The following question is considered: at which biaxial strain in the (100) plane is a volume per atom of 13.051 Å³ obtained for BaTiO3 (P4mm), within 0.020 Å³? It is answered by calculations with r2SCAN+SOC in the unnamed plane-wave code. The settings open to calculation are restricted to -1, -0.5, 0, +0.5 and +1 %.

A first calculation is made at +1 %, giving 13.150 Å³. The value obtained so far is too high. Since stretching a crystal usually gives it more volume, the next run is made at +0.5 %, which gives 13.064 Å³. The tolerance is thereby met, and no further runs are needed.